The isotopically pure lattice thermal conductivity at 300 K of AlBAs2 (P-4m2) as a function of pressure

Calculations with PET-OMat-S in UPET are used to answer one question: at which pressure does AlBAs2 (P-4m2) reach an isotopically pure lattice thermal conductivity at 300 K of 88.39 W/(m K), within 0.70 W/(m K)? Not every setting can be computed. The runs are limited to 0, 2, 4 and 6 GPa.

The search begins at 0 GPa, and this run gives 76.75 W/(m K).

The opening run, at one extreme of the settings, fell short of the target. Because of this, only settings on one side are left. We try 2 GPa next and obtain 83.63 W/(m K).

Drawing a straight line through the last two results, we expect the target near 3.4 GPa. We run at 4 GPa, the closest setting available, and obtain 88.08 W/(m K).

The run at 4 GPa gives 88.08 W/(m K), which is close enough to 88.39 W/(m K). The search ends after three runs.

The following table sums up the runs. They are listed in the same order as they were performed.

| pressure (GPa) | lattice thermal conductivity at 300 K, single isotopes (W/(m K)) |
|---|---|
| 0 | 76.75 |
| 2 | 83.63 |
| 4 | 88.08 |